**Zr3GeO8 (Pmmm): solving for the strain along [010] under uniaxial stress at a wanted mean nearest-neighbour distance**

The aim is the strain along [010] under uniaxial stress at which Zr3GeO8 (Pmmm) has a mean nearest-neighbour distance of 2.023 Å (tolerance 0.002 Å). Runs were done with rigid-ion Morse in LAMMPS. The setting can only take the values 0, +1, +2 and +3 %.

At 0 % the result is 2.008 Å. The last value is too low, and stretching a crystal usually moves its atoms apart. The next setting is therefore +1 %, with a result of 2.017 Å. From a linear estimate the target lies at about +1.7 %, so next is +2 %, the closest available. It gives 2.026 Å. Neither +1 % nor +2 % gets within the tolerance, although the two are neighbours and their results enclose 2.023 Å. Closest: +2 % (2.026 Å). If the value varied linearly between them, the target would be reached at about +1.7 %.